The aim is the share of Mg replaced by Zn giving MgGeO3 (C2/c) a density of 4.633 g/cm³, within 0.020 g/cm³, found by rigid-ion Morse calculations in LAMMPS. The runs are restricted to 0, 25, 75 and 100 %.

A first calculation at 75 % yields 4.519 g/cm³. As the value is too low and the trend unknown, a second run at 0 % yields 4.147 g/cm³. A straight line through the last two runs reaches the target at about 98 %, and the nearest available setting, 100 %, gives 4.642 g/cm³. The result matches the target of 4.633 g/cm³ within the tolerance, so the search ends after three runs.